**Finding a crystal with a given minimum direct gap among crystals of three elements**

Our task is to find, among 16 crystals of three elements, a crystal with a minimum direct gap of 4.45 eV, within 0.10 eV. Each candidate is calculated in turn with r2SCAN, using VASP.

From earlier calculations we already know the volume per atom of each candidate, as listed in the following table.

| candidate | structure | volume per atom (Å³) |
|---|---|---|
| CaCd2As2 | P-3m1 | 24.280 |
| Cs3AuGe4 | Pmmn | 36.744 |
| BaSnO2 | P4mm | 18.606 |
| Mg3Cd2O5 | Immm | 10.903 |
| Zr3N2O3 | Cmc2_1 | 14.390 |
| ScAlO3 | R-3c | 9.428 |
| Ca3MgO4 | Cmmm | 12.790 |
| Li2SiO3 | Cmc2_1 | 9.719 |
| Sr3ZnO4 | Cmmm | 15.624 |
| TiSn2O6 | C2 | 12.792 |
| CaLiSb | P4/nmm | 25.168 |
| K3SbBr6 | Fm-3m | 40.139 |
| TaPO5 | C2/c | 12.673 |
| Ga2HgS4 | I-4 | 22.867 |
| ScGa2N3 | Immm | 10.174 |
| Cd4HgTe5 | I-4 | 35.316 |

Earlier results for crystals of three elements show that those with a larger volume per atom mostly have a smaller minimum direct gap, and this guides our choice among the candidates. The first candidate is BaSnO2, and the calculation gives a minimum direct gap of 1.52 eV. Since the value is too low, the search turns to a smaller volume per atom, choosing ScAlO3 (9.428 Å³). It gives 4.46 eV. This crystal thus meets the target of 4.45 eV within the tolerance, and the search is complete after two runs.